# A screen of crystals of three elements for a chosen density

Goal: a density of 13.811 g/cm³, within 0.300 g/cm³. Candidates: 11 crystals of three elements. Method: TM in VASP, one candidate per run. We already have the mean atomic mass for all candidates. They are listed here.

| candidate | structure | mean atomic mass (u) |
|---|---|---|
| TaV2N3 | R32 | 54.14 |
| LaNbS4 | I4_1/a | 60.01 |
| ZrCo2Si2 | I4/mmm | 53.05 |
| SrSiAs2 | I-42d | 66.39 |
| LiNbO3 | R3c | 29.57 |
| YCuO3 | cubic perovskite | 40.09 |
| Ta3MoC4 | Pm-3m | 85.86 |
| TaNbN2 | Pmma | 75.47 |
| VWB2 | Amm2 | 64.10 |
| LuTaN2 | P6_3/mmc | 95.98 |
| TaMoN2 | P-6m2 | 76.23 |

Among crystals of three elements, earlier results link mean atomic mass and density: those with a higher mean atomic mass mostly have a higher density. This helps us pick.

1. The first candidate is LiNbO3. Its density comes out at 4.656 g/cm³.
2. Since the result is too low, we choose a crystal with a higher mean atomic mass. This is TaMoN2, at 76.23 u. Its result is 12.096 g/cm³.
3. From a straight line through the two most recent points, a mean atomic mass of about 86.99 u is expected to meet the target. Among those left, Ta3MoC4 (85.86 u) is nearest, and its result is 13.139 g/cm³.
4. A straight line through the last two results reaches the target at a mean atomic mass near 92.06 u. The closest candidate still left is LuTaN2 (95.98 u), which gives 13.817 g/cm³.

This crystal meets the target of 13.811 g/cm³. The search ends after four runs.